This brief seeks the pressure that brings the band gap of CsPbI3 (cubic perovskite) to 0.855 eV within 0.020 eV, using LDA in SIESTA. No settings other than 0, 0.5, 1 and 2 GPa are available for calculation.

The search starts at 0 GPa, which gives 1.018 eV.
The search began at one end of the range, where the value came out too high. Moving to the only side left, 1 GPa gives 0.859 eV.
That meets the target of 0.855 eV within the tolerance, and the search stops after two runs.